Finding the biaxial strain in the (001) plane that gives Ba2LaCu3O7 (Pmmm) a chosen density

Which biaxial strain in the (001) plane gives Ba2LaCu3O7 (Pmmm) a density of 6.68 g/cm³? The tolerance is 0.02 g/cm³. Runs with PBEsol in Quantum ESPRESSO 7.5 settle this. The permitted settings are -2, -1, 0, +1 and +2 %. Runs at other settings are not possible.

At 0 % the result is 6.76 g/cm³. The result up to now is too high. The relevant fact is that stretching a crystal usually lowers its density. This points toward +1 %. At +1 % the value is 6.68 g/cm³. This is close enough to the target. No further runs are needed.